The aim is to identify, among 10 films with (10-10) faces, a crystal with an electron affinity within 0.09 eV of 3.74 eV. The electron affinity is obtained with PBE+D3(BJ) in CP2K for a single candidate at a time.

Previous calculations have established the band gap of all candidates. The values are collected in the table that follows.

```
candidate	crystal structure	film	band gap (eV)
SnO2(10-10)	P3_121	7.6 Å	1.127
SiC(10-10)	wurtzite	21.4 Å, H-capped	2.466
CdSe(10-10)	wurtzite	11.2 Å	1.204
ZnO(10-10)	wurtzite	5.6 Å	1.346
Al4As3N(10-10)	–	14 Å, N at the surface	0.969
LiCl(10-10)	wurtzite	10.2 Å	5.846
AlGa2In3As3P3(10-10)	P31m	6.2 Å	0.937
CdS(10-10)	wurtzite	3.6 Å	2.050
Al4SbAs3(10-10)	–	14 Å, Sb at the surface	0.693
AlAs(10-10)	–	14 Å, As at the surface	1.514
```

Among films with (10-10) faces, a larger band gap has generally gone together with a smaller electron affinity in earlier results, and the search makes use of this.

For LiCl(10-10), the first candidate, the calculation yields 1.81 eV.

As the result falls short of the target, the next candidate should have a smaller band gap. SiC(10-10), with 2.466 eV, gives 2.32 eV.

This is too low, so a crystal with a smaller band gap is taken next: AlGa2In3As3P3(10-10), whose band gap is 0.937 eV. It gives 4.31 eV.

A straight line through the preceding two results points to a band gap of about 1.375 eV. The candidate nearest this value is ZnO(10-10) (1.346 eV), for which 4.55 eV is obtained.

The outcome for ZnO(10-10) departs from what the band gap would suggest, moving away from the target. With this in mind, the search is continued. Since the value is too high, CdS(10-10) is calculated next, its band gap (2.050 eV) being larger. The result is 3.73 eV.

This crystal is the one sought, and the search concludes after five runs.